At what pressure does the volume per atom of Pd (fcc) reach 14.43 Å³, within 0.03 Å³? We answer this with PET-MAD-S 1.6 calculations in UPET 0.3.1. The calculations can be done at 0, 2.5, 5 and 7.5 GPa. No other settings are available.

We start at 0 GPa. The result is 14.89 Å³.

The last value was too high. Since pressure lowers the volume per atom, the right move is toward 2.5 GPa. The result there is 14.69 Å³.

The linear estimate from the last two runs is about 5.7 GPa. The nearest setting is 5 GPa. There we get 14.50 Å³.

The last step helped but did not reach the target. We go further, to 7.5 GPa. It gives 14.33 Å³.

Neither 5 GPa nor 7.5 GPa gives a result within the tolerance. These two settings sit next to each other, and 14.43 Å³ lies between what they give. So there is no setting left to try. The nearest result comes from 5 GPa: 14.50 Å³. Joining the two results with a straight line gives about 6.0 GPa for the target.

Here are all the runs from above, in the order in which they were done.

| pressure (GPa) | volume per atom (Å³) |
|---|---|
| 0 | 14.89 |
| 2.5 | 14.69 |
| 5 | 14.50 |
| 7.5 | 14.33 |